**Search over biaxial strain in the (001) plane for a target density of Ti2Al5W (Pmm2)**

The aim is a density of 5.59 g/cm³ for Ti2Al5W (Pmm2), within 0.01 g/cm³, and the biaxial strain in the (001) plane needed for it is determined by calculation (PET-OMat-S, UPET). Only the settings -2, -1, 0, +1 and +2 % are available for the runs.

A first run was made at 0 %, giving 5.47 g/cm³. With the value so far being too low, the search is moved towards -2 %, because stretching a crystal usually lowers its density. This run gives 5.59 g/cm³. The tolerance is met, so the search is ended here.